# Picking, from films with (11-20) faces, a crystal with a chosen electron affinity

Using CP2K and LDA, the electron affinity of 8 films with (11-20) faces is calculated candidate by candidate until one reaches 4.293 eV within 0.040 eV. All geometries come from an earlier relaxation with PBEsol.

The band gap of each candidate is known from earlier calculations and is listed in the table below.

| candidate | crystal structure | film | band gap (eV) |
|---|---|---|---|
| Al4AsP3(11-20) | R3m | 5.9 Å | 0.3 |
| InAlSb2(11-20) | P3m1 | 4.5 Å | 1.4 |
| AlIn4Sb2P3(11-20) | R3m | 6.4 Å | 0.4 |
| ZnCd3Se4(11-20) | P3m1 | 4.2 Å | 2.3 |
| Zn3Hg2S5(11-20) | – | 8 Å, S at the surface | 1.5 |
| AlAgO2(11-20) | R-3m | 4.3 Å | 1.4 |
| ZnS(11-20) | P6_3mc | 9.5 Å | 2.5 |
| MgZn3O4(11-20) | R3m | 4.8 Å | 1.8 |

Since earlier results for films with (11-20) faces show that a larger band gap mostly comes with a smaller electron affinity, the band gap serves as a guide.

1. A first calculation on ZnCd3Se4(11-20) returns 3.767 eV.
2. Too low, then. Next is Zn3Hg2S5(11-20), whose band gap of 1.5 eV is smaller, and it yields 4.478 eV.
3. Drawing a straight line through the last two points suggests a band gap of roughly 1.7 eV. We take MgZn3O4(11-20), with 1.8 eV, and obtain 4.280 eV.

With this crystal the search ends after three runs.